The objective is to find, among 11 crystals that contain magnesium, a crystal whose band gap is 4.969 eV within 0.100 eV. Each candidate is calculated separately with PBE0 in VASP. The geometries were taken from an earlier relaxation with PBE. The mean atomic masses of the candidates are known beforehand and are tabulated below.

| candidate | mean atomic mass (u) |
|---|---|
| MgO (wurtzite) | 20.15 |
| MgMnSe2 (P-4m2) | 59.30 |
| Y2MgSe4 (spinel) | 74.00 |
| NaLiMg2V2O8 (Amm2) | 22.03 |
| Mg2Ti3O8 (P6_3mc) | 24.63 |
| MgZn2Se3 (P3m1) | 65.33 |
| Mg2Hf3O8 (P6_3mc) | 54.77 |
| MgAg2SiS4 (Pmn2_1) | 49.55 |
| Mg4SiGe (P4/mmm) | 32.99 |
| MgZnCdO3 (P3m1) | 41.68 |
| MgZn2CdSe4 (Pm) | 72.92 |

Among crystals that contain magnesium, a higher mean atomic mass has in earlier results mostly gone with a smaller band gap. The choice of candidates is guided accordingly.

Starting with MgO, the calculation yields a band gap of 5.720 eV. With the result too high, a candidate with a higher mean atomic mass is selected, namely Mg4SiGe at 32.99 u. It yields 1.122 eV. Drawing a straight line through the two most recent results gives a mean atomic mass of roughly 22.25 u. Among those left, NaLiMg2V2O8 (22.03 u) is nearest and yields 5.802 eV. A linear estimate from the last two results places the target near a mean atomic mass of 23.98 u. The closest remaining candidate is Mg2Ti3O8, at 24.63 u. Its result is 5.011 eV. This is the crystal that was sought, and the search ends.